Which of 11 crystals of space group P2_1 has a density of 1.569 g/cm³, within 0.200 g/cm³? We calculate the density with PBE in VASP, one candidate at a time. The table below gives the known mean atomic mass of each candidate.

```
candidate  mean atomic mass (u)
Bi                       208.98
Bi2Te2O                  137.83
BeCd2S3                   55.00
NiGe3                     69.15
LiCl                      21.20
CdS                       72.23
Ga2SiS                    49.90
Mg2ZnS3                   35.03
MgMnSi2N4                 23.93
Na3SF                     24.01
BeH2                       3.68
```

Earlier calculations on crystals of space group P2_1 reveal a trend: the crystals with a higher mean atomic mass mostly show a higher density as well. The search follows this trend.

We begin with BeCd2S3, which gives 4.262 g/cm³. This result is too high, so we turn to a crystal with a lower mean atomic mass: BeH2, whose mean atomic mass is 3.68 u. It gives 0.704 g/cm³. Drawing a straight line through the two latest results, we expect the target at a mean atomic mass of roughly 16.16 u. LiCl, with 21.20 u, lies nearest among the rest. It yields 1.616 g/cm³. The crystal therefore satisfies the condition, and the search stops here.